On the biaxial strain in the (001) plane needed for a given mean nearest-neighbour distance in SrCl2 (fluorite)

At which biaxial strain in the (001) plane does the mean nearest-neighbour distance of SrCl2 (fluorite) reach 3.057 Å, within 0.002 Å? Calculations with PBE+D3(BJ) in ABINIT answer this. Runs could be performed at 0, +1, +2 and +3 % and at no other settings.

The search begins at +2 %, which gives 3.041 Å.

The value so far was too low. Since stretching a crystal usually moves its atoms apart, the next run moved to +3 %, which gave 3.057 Å. Since this is within the tolerance of the target value, the search was complete after two runs.